For WMoSe4 (P-3m1), the mean nearest-neighbour distance should reach 2.5532 Å, give or take 0.0020 Å. The setting varied is the biaxial strain in the (0001) plane, and each run uses PBE+D3(BJ) in VASP. Runs are available only at the following settings: 0, +1.5, +3 and +4.5 %.

Starting at 0 %, the calculation gives 2.5319 Å. The value so far is too low. Since stretching a crystal usually moves its atoms apart, the next setting to try is +3 %, and it gives 2.5520 Å. That is within the tolerance, so the search ends here.